Among 10 crystals that contain selenium, which one reaches a longitudinal speed of sound of 3.53 km/s, within 0.08 km/s? Candidates are calculated one by one with PET-MAD-S 1.6 in UPET 0.3.1. Here is the volume per atom for each candidate, taken from earlier calculations:

```
candidate     structure  volume per atom (Å³)
NaSc2AgTeSe3       Pmmm                22.860
Bi2SeSI2         Pmc2_1                33.865
Mg3ZnSe4          P-43m                25.414
ZnCd3Te2SeS          Cm                29.284
Al2SeS           Pmn2_1                24.673
CdHg2Te2Se         P3m1                33.472
Mg2Hg4Se3S3        P3m1                26.807
Mg6TeSe3S2           Pm                26.172
Pb5SeS4            R-3m                27.312
Sc4Te3Se           C2/m                24.232
```

For crystals that contain selenium, earlier results suggest that a larger volume per atom usually comes with a lower longitudinal speed of sound, so the choice follows that trend.

First up is Mg3ZnSe4, which gives 4.57 km/s. Since the result is above the target, I picked ZnCd3Te2SeS, with a larger volume per atom of 29.284 Å³, and got 3.56 km/s. This crystal matches 3.53 km/s within tolerance, which ends the search.